Finding the pressure that gives ScTiN2 (P4/mmm) the wanted lattice parameter a

I want to know at which pressure the lattice parameter a of ScTiN2 (P4/mmm) comes to 3.008 Å, within 0.003 Å. To find out, I run LDA calculations in GPAW 26.7.0. For this question, I am limited to 0, 5, 10 and 15 GPa.

I start with a run at 5 GPa and obtain 3.018 Å.
My result is too high at this point. Since pressure usually shortens the lattice parameters, the next setting should be 10 GPa. It gives 3.001 Å.
I have to stop here without a setting that works. The target, 3.008 Å, falls between the results for 5 GPa and 10 GPa, and these are adjacent settings. The nearer result belongs to 10 GPa (3.001 Å). Linear interpolation gives about 7.9 GPa for the target.